The target was a band gap of 4.26 eV, within 0.20 eV. The candidates were 13 crystals of space group I-42m. I calculated one at a time, with r2SCAN in the unnamed plane-wave code.

Below is what earlier calculations give for the mean nearest-neighbour distance of each candidate.

```json
[
  {"candidate": "InCd2AgSe4", "mean nearest-neighbour distance (Å)": 2.624},
  {"candidate": "MgBe3O4", "mean nearest-neighbour distance (Å)": 1.694},
  {"candidate": "Mg2GaAuS4", "mean nearest-neighbour distance (Å)": 2.354},
  {"candidate": "AlCd2AgSe4", "mean nearest-neighbour distance (Å)": 2.496},
  {"candidate": "Cu2HgSnS4", "mean nearest-neighbour distance (Å)": 2.357},
  {"candidate": "K3VO4", "mean nearest-neighbour distance (Å)": 2.066},
  {"candidate": "Mg2AlAgTe4", "mean nearest-neighbour distance (Å)": 2.695},
  {"candidate": "BaSrZr2O6", "mean nearest-neighbour distance (Å)": 2.223},
  {"candidate": "Ga4Sn3Pb", "mean nearest-neighbour distance (Å)": 2.831},
  {"candidate": "TiCu2HgTe4", "mean nearest-neighbour distance (Å)": 2.624},
  {"candidate": "Ca2AlAgTe4", "mean nearest-neighbour distance (Å)": 2.769},
  {"candidate": "LaScAl2O6", "mean nearest-neighbour distance (Å)": 1.975},
  {"candidate": "ZnAu2SnS4", "mean nearest-neighbour distance (Å)": 2.405}
]
```

The choice follows a trend seen for crystals of space group I-42m: where the mean nearest-neighbour distance is larger, the band gap is mostly smaller. First up was BaSrZr2O6. The result was 4.05 eV. That is too low, so I picked a crystal with a smaller mean nearest-neighbour distance: K3VO4, at 2.066 Å. It gave 4.18 eV. This one fits, so I stopped here.